Going through crystals that contain antimony to hit a chosen minimum direct gap

We're looking among 8 crystals that contain antimony for one with a minimum direct gap of 4.89 eV, to within 0.10 eV. We work through them one by one, using HSE06@PBE in GPAW 26.7.0. The atomic positions and cells were relaxed with PBE first.

For guidance, this is the known mean atomic mass of each candidate:

| candidate | mean atomic mass (u) |
|---|---|
| Ca4B3SbO10 (Cm) | 26.4 |
| AlGaSbP (P3m1) | 62.4 |
| BaMg2Sb2 (P-3m1) | 85.9 |
| PbSb2O6 (R-3m) | 60.7 |
| KNaNbSbO6 (F-43m) | 37.3 |
| Al2Ga3SbN6 (Cm) | 39.1 |
| BiSb3Te5Se (Cm) | 129.1 |
| K3Sb (P6_3/mmc) | 59.8 |

Here's a helpful pattern: among crystals that contain antimony, the mean atomic mass and the minimum direct gap tend to move in opposite directions. A higher mean atomic mass mostly means a smaller minimum direct gap. Starting with PbSb2O6, the result is 3.46 eV. Too low. Next is Al2Ga3SbN6, whose mean atomic mass is lower at 39.1 u, and it gives 1.20 eV. So Al2Ga3SbN6 took us further from the target, even though mean atomic mass said otherwise. Mean atomic mass is only a rough guide, and the search continues. Since the result is below the target, we pick Ca4B3SbO10 with its lower mean atomic mass of 26.4 u. That gives 4.91 eV. So this is the crystal we were looking for.